### Selection by volume per atom from crystals that contain calcium

This entry searches 11 crystals that contain calcium for a volume per atom of 18.008 Å³ within 0.600 Å³, calculating one candidate at a time by PBE in VASP.

I list the candidates with their mean atomic mass, which is known in advance.

```
candidate    structure  mean atomic mass (u)
Na2Ca2SbAs        Pmm2                    54
CaAl2Ge2         P-3m1                    48
CaBe2As2         P-3m1                    42
CaY6Au           P-6m2                    96
Ca2InCo2            C2                    63
CaLi4CdGe2        R-3m                    41
Sr3CaPtO6         R-3c                    54
SrCaMg2H8        P-3m1                    15
Ca2SnPb3Sb2      P-4m2                   133
Ca2CuOsO6        Fm-3m                    43
CaLi4CdSn2        R-3m                    52
```

The choice is guided by a trend seen earlier for crystals that contain calcium. Where the mean atomic mass is higher, the volume per atom is mostly larger as well.

For CaY6Au, the first candidate, the result is 30.158 Å³. Too high. I therefore pick CaLi4CdGe2, whose mean atomic mass is lower at 41 u, and obtain 17.957 Å³. So this is the crystal the search was meant to find.